For Na2La2Ti3O10 (I4/mmm), the task is to tune the biaxial strain in the (001) plane until the band gap is 1.798 eV, within 0.020 eV. Each setting is calculated with PBEsol in VASP 6.6.1. The calculations can be done at 0, +1.5, +3 and +4.5 % and at no other settings.

Our first calculation was done at 0 %. It gives 2.102 eV. The first run already used the setting at the end of the range, and its value came out too high. Only settings on one side remain, so the next run used +3 %, which gave 1.863 eV. A straight line through the last two runs reaches the target at about +3.8 %. The nearest setting available is +4.5 %, and it gives 1.790 eV. That meets the target of 1.798 eV within the tolerance, which ends the search after three runs.

The runs described so far are summarised below, in the order in which we made them.

```
strain (%)  band gap (eV)
0                   2.102
3                   1.863
4.5                 1.790
```